**Screening of crystals that contain hafnium for a specified density of states near the Fermi level**

We require a crystal, from 11 crystals that contain hafnium, whose density of states near the Fermi level is 0.79 states/eV per atom (tolerance 0.02 states/eV per atom). Each candidate is calculated in turn with VASP at the PBEsol level. Previous calculations provide the volume per atom for each candidate, as follows.

| candidate | structure | volume per atom (Å³) |
|---|---|---|
| Zr2HfTi2N5 | Immm | 10.807 |
| HfCo2W | P4/mmm | 13.710 |
| HfVMo2N4 | Pmm2 | 9.783 |
| Hf2WC3 | I4/mmm | 11.428 |
| ZrHfW2Si4 | Pm | 15.404 |
| LaHfCoAu | Amm2 | 20.242 |
| Hf2Nb3C2N3 | C2/m | 11.128 |
| ZrHf2IrSi4 | Pm | 15.982 |
| HfGeN2 | P4/mmm | 11.537 |
| HfNiIr2Si4 | Pm | 14.757 |
| Hf4CdPt | C2/m | 19.808 |

In crystals that contain hafnium, earlier calculations show the density of states near the Fermi level tending to be higher when the volume per atom is larger. Candidates are chosen with this in mind.

We began with ZrHf2IrSi4, which gives 0.37 states/eV per atom. The value falls short of the target. We therefore moved to LaHfCoAu, whose volume per atom is larger at 20.242 Å³, and obtained 0.80 states/eV per atom. This is the crystal sought, and the search ends after two runs.